# Matching a required cohesive energy within crystals that contain aluminium

Among 11 crystals that contain aluminium, one with a cohesive energy of 3.81 eV/atom, within 0.09 eV/atom, is sought. Calculations use PBEsol in VASP, one candidate per run. The geometries used here come from an earlier relaxation with r2SCAN.

For guidance, the already known mean atomic mass of the candidates is tabulated below.

\begin{tabular}{lrr}
\hline
candidate & structure & mean atomic mass (u) \\
\hline
AlN & wurtzite & 20.5 \\
BeAl2SiN4 & I-42m & 18.4 \\
Al3InN4 & P-43m & 31.5 \\
AlP & zinc blende & 29.0 \\
Al2O3 & Cmc2\_1 & 20.4 \\
AlP & wurtzite & 29.0 \\
Al3InP4 & Pmm2 & 40.0 \\
AlN & zinc blende & 20.5 \\
Al2In2SbAs3 & Amm2 & 78.8 \\
AlN & rock salt & 20.5 \\
AlAs & zinc blende & 51.0 \\
\hline
\end{tabular}

Earlier results for crystals that contain aluminium show that a higher mean atomic mass mostly goes with a lower cohesive energy. This guides the choice among crystals that contain aluminium.

Candidate 1: AlN (rock salt). Result: 6.00 eV/atom. Since the value exceeds the target, Al3InP4 is chosen next for its higher mean atomic mass of 40.0 u. Result: 4.20 eV/atom. By a linear estimate from the last two results, the target lies at a mean atomic mass near 44.2 u. AlAs, at 51.0 u, is the closest remaining candidate and gives 4.05 eV/atom. The last value is too high. Moving to a higher mean atomic mass, the next candidate is Al2In2SbAs3, with 78.8 u. It gives 3.53 eV/atom. Search closed without a match. The results so far and the search rule place the wanted crystal at a mean atomic mass between 51.0 u and 78.8 u. None of the untried candidates falls in that interval. Closest result: AlAs, at 4.05 eV/atom.